At what biaxial strain in the (100) plane does the band gap of SiGeN2O (P2_1) come to 3.754 eV, within a tolerance of 0.020 eV? Calculations with PBEsol+D3(BJ) in GPAW are used to find out. All structures were first relaxed with PBE, and the properties were then calculated on those geometries. Calculations for this entry are available only at -3, -1.5, 0, +1.5 and +3 %.

A first calculation at +3 % returns 3.134 eV. The opening run sat at the end of the available range and fell short of the target. Only one direction is left to try, so 0 % follows, with a result of 3.615 eV. Taking a straight line through the previous two runs, the target falls at about -0.9 %, and the closest setting that can be used, -1.5 %, produces 3.763 eV. The result lies within the allowed deviation from the target, so the search ends after three runs.